Target: a density of 3.26 g/cm³ ± 0.01 g/cm³ for MgF2 (rutile). The setting varied is pressure, and each run is a PBEsol calculation in VASP. The available settings are limited to 0, 3, 6 and 9 GPa.

At 0 GPa, the starting point, the result is 3.17 g/cm³.

The value so far is too low. Since pressure raises the density, the next run used 3 GPa, which gave 3.26 g/cm³. This is within the tolerance of the target, so the search ends here.